We wanted to find the strain along [0001] under uniaxial stress at which Ga7SbAs2P4 (R3m) had a transverse strain of -0.254 %, give or take 0.030 %. For that we ran PBE in VASP. Only the settings -1.5, -0.75, +0.75 and +1.5 % are admissible for the calculations.

At +0.75 %, the starting point, the calculation gave -0.133 %. Since a crystal that is stretched in one direction usually shrinks across it, and our value was too high, we went to +1.5 % next. It came out at -0.256 %. So we had hit the target within the tolerance and stopped. Interpolated between the runs, the exact value of -0.254 % sat at about +1.488 %.